Runs with PBEsol in VASP 6.6.1 are used to pin down the strain along [001] under uniaxial stress at which the volume per atom of Ti2SiGe (Pmmm) equals 14.87 Å³, to within 0.01 Å³. Worth bearing in mind that runs are limited to -3, -2, -1 and 0 %.

A first calculation at -1 % comes out at 14.81 Å³.

Because stretching a crystal usually gives it more volume, and the current value is too low, 0 % is the setting to try next. It gives 14.88 Å³. That is near enough to 14.87 Å³. Search finished after two runs.